At what strain along [110] under uniaxial stress does InAs (zinc blende) have a mean nearest-neighbour distance of 2.6273 Å, within 0.0006 Å? GFN1-xTB runs in tblite 0.8.0 are used to find out. The available settings are -2.25, -1.5, -0.75 and 0 %, and nothing in between can be run.

At -2.25 %, the first result is 2.6253 Å.

Because stretching a crystal usually moves its atoms apart, a value that is too low calls for a move toward -1.5 %. There the result is 2.6285 Å. With -2.25 % and -1.5 % adjacent and the target of 2.6273 Å between their results, the search can go no further. Each misses the tolerance. The closer one is -1.5 %, giving 2.6285 Å. A line through both results meets the target at about -1.78 %.